This section looks for the biaxial strain in the (100) plane at which the mean nearest-neighbour distance of GaCuS2 (I-42d) comes to 2.289 Å (to within 0.001 Å). The calculations use PBEsol in GPAW. A run may be requested at -1.2, 0, +1.2 and +2.4 %, but not at any other setting.

We begin at 0 %, which gives 2.285 Å. As things stand the result is too low. We know that stretching a crystal usually moves its atoms apart, and this points towards +1.2 %. That setting gives 2.292 Å. Since 0 % and +1.2 % are adjacent settings whose results lie on opposite sides of 2.289 Å, and neither is close enough, no setting satisfies the tolerance. The best available is +1.2 %, which gives 2.292 Å. Linear interpolation suggests the target would lie at about +0.7 %.